Crystals that contain silicon: selection by band gap

Which of 9 crystals that contain silicon has a band gap of 4.5 eV, within 0.1 eV? The band gap is calculated with PBE+U in the unnamed plane-wave code, one candidate at a time. From earlier calculations, the candidates have the following values of mean nearest-neighbour distance.

\begin{tabular}{lrr}
\hline
candidate & structure & mean nearest-neighbour distance (Å) \\
\hline
TiSiO4 & R3m & 1.68 \\
Zr2TiSiO8 & Cmm2 & 1.91 \\
Si2GeO6 & C222 & 1.64 \\
Zr2SiGeO8 & Cmm2 & 1.89 \\
TiSiO4 & P4\_122 & 1.69 \\
Si3GeO8 & P4/mmm & 2.00 \\
SnSiO4 & F-43m & 1.67 \\
ZrSiO4 & F-43m & 1.69 \\
TiSiO4 & F-43m & 1.66 \\
\hline
\end{tabular}

Among crystals that contain silicon, a larger mean nearest-neighbour distance has in earlier results mostly gone with a smaller band gap. The search makes use of this.

The first candidate is Zr2TiSiO8, whose band gap comes out as 2.3 eV. Since the result is too low, SnSiO4 is chosen next for its smaller mean nearest-neighbour distance of 1.67 Å. The result is 2.8 eV. The result falls short of the target, so the search turns to a smaller mean nearest-neighbour distance. With Si2GeO6, whose mean nearest-neighbour distance is 1.64 Å, the value is 4.5 eV. This crystal fulfils the requirement. No further candidates are examined.